Identification of a crystal with the required band gap among crystals that contain oxygen

Among 12 crystals that contain oxygen, one with a band gap of 5.7 eV within 0.2 eV is searched for. Each candidate is calculated in turn with r2SCAN using the unnamed code.

The following table gives the mean atomic mass of each candidate, known in advance.

| candidate | structure | mean atomic mass (u) |
|---|---|---|
| SnO | CsCl type | 67.35 |
| ZrO2 | P2_1/c | 41.07 |
| Ga2O3 | C2/m | 37.49 |
| SnO2 | P2_1/c | 50.24 |
| BaTaO3 | Pm-3m | 73.26 |
| Mo5SnO12 | C2/m | 43.91 |
| Zr3O | Cu3Au type | 72.42 |
| SiO2 | Ia-3d | 20.03 |
| TiO2 | P3_121 | 26.62 |
| NiO | CsCl type | 37.35 |
| MgO | C2/m | 20.15 |
| MgCO3 | R-3c | 16.86 |

For crystals that contain oxygen, earlier calculations indicate that the band gap is mostly smaller where the mean atomic mass is higher. Candidates are selected with this in mind.

SnO is calculated first, giving 0.4 eV.

Too low. A lower mean atomic mass is chosen next, that of TiO2 (26.62 u), which yields 4.0 eV.

Since the value is too low, MgCO3 is calculated next for its lower mean atomic mass of 16.86 u. The result is 5.8 eV.

With three runs made in total, this crystal is identified as the one sought.